The search covers 11 crystals of space group R3m, looking for a maximum zone-centre phonon frequency without LO shift of 230.7 cm⁻¹ with a tolerance of 20.0 cm⁻¹. Each candidate is calculated separately with PBEsol in the unnamed code. The table below lists the volume per atom of every candidate, taken from earlier calculations.

```
candidate	volume per atom (Å³)
GaMo2C	12.92
AlGaIn2N4	13.14
Si3Ge4Pb	23.48
CaPCN	19.31
TaMoC2	13.12
InBAsP	19.17
ZnInAsTe	28.12
GaIn3N4	14.46
Rb4CdAsP	40.40
Al7As6P	22.49
Al4GaAsP4	20.85
```

For crystals of space group R3m, earlier results link a larger volume per atom with a lower maximum zone-centre phonon frequency without LO shift in most cases, which indicates where to look next. The search opens with InBAsP, at 712.2 cm⁻¹. With the result above the target, the search moves to a larger volume per atom and takes ZnInAsTe (28.12 Å³), which gives 226.1 cm⁻¹. With this result the crystal sought is found, and no further candidates are examined.